The question addressed here is which share of Y replaced by Lu yields a lattice parameter c of 19.762 Å for NaYS2 (R-3m), within 0.020 Å. It is answered by PET-OMAD-S calculations in UPET 0.3.1. Runs can be carried out at 0, 33.3, 66.7 and 100 % and at no other settings.

The initial run is performed at 33.3 % and gives 19.867 Å. With the value too high and the direction of change not yet known, a second setting, 66.7 %, is tried. This gives 20.045 Å. A linear estimate from the last two runs places the target at about 14 %. The calculation is therefore performed at 0 %, the closest available setting, and yields 19.768 Å. The result therefore agrees with the target of 19.762 Å within the tolerance, so no further runs were made. In total, three runs were required.